Calculations with SevenNet-0 in SevenNet are used to identify which of 10 crystals of four elements has an elastic constant C11 of 301.8 GPa, within 9.0 GPa. The candidates are treated one at a time.

For each candidate, the mean nearest-neighbour distance has been obtained in earlier calculations. These values are as follows.

```
candidate	structure	mean nearest-neighbour distance (Å)
Cd2Fe6CN	P4/mmm	2.09
Ca2NbSnO6	P4/mmm	2.20
Ca6SeSO4	P-3m1	2.55
ScAl2GaN4	P3m1	1.94
La2NiSiO6	P4/mmm	2.00
NbSi2BiO8	I-4m2	1.75
Cs2SnPbF6	P4/mmm	2.61
Zr3Co3Si2Ge	P-62m	2.54
TaWMoAs3	P3m1	2.58
In2BAs2P	I-4m2	2.34
```

In earlier results for crystals of four elements, the mean nearest-neighbour distance and the elastic constant C11 mostly move in opposite directions: a larger mean nearest-neighbour distance goes with a lower elastic constant C11. This is used to select candidates. Starting with Ca6SeSO4, the calculation gives an elastic constant C11 of 125.9 GPa. With the value too low, ScAl2GaN4 is chosen next for its smaller mean nearest-neighbour distance of 1.94 Å. Its result is 291.2 GPa. This is too low, so a crystal with a smaller mean nearest-neighbour distance is taken next: NbSi2BiO8, whose mean nearest-neighbour distance is 1.75 Å. It gives 305.2 GPa. This crystal is therefore the one sought, and the search ends.